## Among crystals of space group I-4, a crystal with a given minimum direct gap

One at a time, 10 crystals of space group I-4 are calculated with r2SCAN in VASP 6.6.1 until one shows a minimum direct gap of 1.38 eV, within 0.10 eV.

For each candidate, earlier calculations give the formation energy shown in the table.

```
candidate   formation energy (eV/atom)
Al2CuAuSe4                      -0.662
AlAsS4                          -0.539
BaMgZrHfO6                      -3.410
Ga2HgSe4                        -0.602
Sc2TaNbO8                       -3.415
CaGa2Se4                        -1.127
InCu2BTe4                       -0.103
NaLaZrHfO6                      -3.552
BaZrHfSnO6                      -3.160
AlGa4As5                        -0.492
```

Earlier results for crystals of space group I-4 show that those with a higher formation energy mostly have a smaller minimum direct gap, which guides the choice among these candidates. To begin with, Sc2TaNbO8 is calculated and yields 4.17 eV. Next, because the value is too high, comes AlGa4As5, whose formation energy of -0.492 eV/atom is higher. Its result is 1.28 eV. The crystal thus meets the target within the tolerance, and the search ended.